Which of 15 films with (0001) faces has an ionisation energy of 4.407 eV, within 0.100 eV? We calculate the ionisation energy with PBE in Quantum ESPRESSO, one candidate after another. Earlier calculations give the band gap of each candidate, as the following table lists.

| candidate | crystal structure | film | band gap (eV) |
|---|---|---|---|
| Al5In2N7(0001) | – | 15 Å, In at the surface | 0.4 |
| GaIn3O6(0001) | – | 10 Å, Ga at the surface | 1.6 |
| ZnSnO3(0001) | R-3 | 14.3 Å | 1.7 |
| SnO2(0001) | P3_121 | 8.5 Å | 1.8 |
| SiSn(0001) | P-6m2 | 14.1 Å, H-capped | 0.2 |
| Mg3Zn2O5(0001) | – | 11 Å, Zn at the surface | 2.0 |
| Sn3N4(0001) | P6_3/m | 6.9 Å | 0.3 |
| Al2O3(0001) | R-3c | 6.6 Å | 4.9 |
| Si(0001) | P6_3/mmc | 15.8 Å, H-capped | 0.7 |
| Ge15As2N18(0001) | – | 8 Å, As at the surface | 0.9 |
| ScInO3(0001) | R-3 | 9.7 Å | 2.8 |
| TiC(0001) | P6_3/mmc | 4.3 Å | 0.9 |
| Sn(0001) | P6_3/mmc | 3.9 Å, H-capped | 0.5 |
| AlN(0001) | P6_3/mmc | 12.6 Å | 3.2 |
| Lu2O3(0001) | P-3m1 | 17.3 Å | 4.0 |

For films with (0001) faces, earlier results link a larger band gap to a mostly higher ionisation energy, and the search relies on this link.

For the first candidate, GaIn3O6(0001), the calculation yields 6.977 eV. This is too high, so we turn to a crystal with a smaller band gap: Sn3N4(0001), with 0.3 eV, which gives 5.813 eV. The value exceeds the target, so we move to SiSn(0001), whose band gap of 0.2 eV is smaller. It gives 4.431 eV. The value lies within the tolerance, so this is the crystal in question and no further candidates need checking.